# Searching among crystals that contain lithium for a given elastic constant C11

Using PBE in the unnamed code, we calculate the elastic constant C11 of 12 crystals that contain lithium one at a time until one reaches 883.72 GPa, within 20.00 GPa.

For reference, the table lists the mean nearest-neighbour distance of each candidate, taken from earlier calculations.

| candidate | mean nearest-neighbour distance (Å) |
|---|---|
| LiYTe2 (R3m) | 2.86 |
| LiZnC12 (P6/mmm) | 1.70 |
| Li2CdSiS4 (I-4) | 2.28 |
| LiHgC12 (P6/mmm) | 1.70 |
| Li6BiAs (P4/mmm) | 2.76 |
| Li2MnF6 (P4_2/mnm) | 1.88 |
| LiCdC12 (P6/mmm) | 1.70 |
| Li6WSnS8 (P-42m) | 2.38 |
| LiNi2Sn (Heusler) | 2.60 |
| LiZnCu2 (P4/mmm) | 2.61 |
| LiZnPt2 (P4/mmm) | 2.60 |
| LiMgC12 (P6/mmm) | 1.57 |

Earlier results for crystals that contain lithium show that those with a larger mean nearest-neighbour distance mostly have a lower elastic constant C11, and we use this to guide the choice of the next candidate.

We start with LiHgC12 and obtain an elastic constant C11 of 576.12 GPa.

The value is too low. A smaller mean nearest-neighbour distance should help, so we take LiMgC12, whose mean nearest-neighbour distance is 1.57 Å, and obtain 870.24 GPa.

This is the crystal we were looking for, so the search ends here after two runs.